**Finding the biaxial strain in the (001) plane that gives CsF (rock salt) a chosen effective hole mass**

The effective hole mass of CsF (rock salt) is to be brought to 1.993 mₑ, within 0.010 mₑ, by choosing the biaxial strain in the (001) plane. r2SCAN calculations in GPAW are used. Runs can be made at -3, -2, -1 and 0 % only.

A first calculation at -1 % yields 1.899 mₑ. The value is below the target. The direction is not yet known, so a second run follows at 0 %. The result is 1.996 mₑ. This is close enough to the target. The search took two runs in all.